We want the biaxial strain in its plane at which Nb2ReMoSeS7 (single layer) has a density of states near the Fermi level of 0.32 states/eV per atom. A tolerance of 0.01 states/eV per atom is allowed. The runs use revPBE in GPAW 26.7.0. These calculations start from structures relaxed with PBEsol. The available settings are -1.5, 0, +1.5 and +3 %. No other values can be run.

At -1.5 %, the first run gives 0.39 states/eV per atom. The first run used the setting at one end of the range, and its value came out too high. Only settings on one side remain, so +1.5 % is next. It gives 0.27 states/eV per atom. Draw a straight line through the last two points. It hits the target near +0.3 %. The next run is at 0 % and gives 0.32 states/eV per atom. This meets the target of 0.32 states/eV per atom. The search took three runs.